Finding a crystal with a target volume per atom among crystals of space group P3m1

We want to find, among 12 crystals of space group P3m1, one with a volume per atom of 13.556 Å³ (within 0.800 Å³). Each candidate is calculated in turn using PBEsol in Quantum ESPRESSO 7.5. For each candidate, the known mean atomic mass is given in the following table.

```
candidate   mean atomic mass (u)
CaMg2BiP                    65.7
ZrTi2CN2                    37.8
Ge2Pb9C                    168.5
Ga3PN2                      44.7
Ti2WCN2                     53.3
In3PN2                      67.2
CdHgTeS                    118.2
ZnBeTeSe                    70.2
GaInSbAs                    95.3
Mg3Cd3SeS5                  54.1
Zr2TaSi3C6                  43.3
MgGeP2                      39.7
```

For crystals of space group P3m1, earlier results show that those with a higher mean atomic mass mostly have a larger volume per atom. That helps decide which candidate to try next. The first candidate, GaInSbAs, gives 28.330 Å³. That is too high, so the next candidate should have a lower mean atomic mass: ZrTi2CN2, with 37.8 u. It gives 10.386 Å³. The linear estimate from the last two results is a mean atomic mass of roughly 48.0 u. Ga3PN2, with 44.7 u, is the closest of those left, and its result is 13.955 Å³. So this is the one, and the search ends after three runs.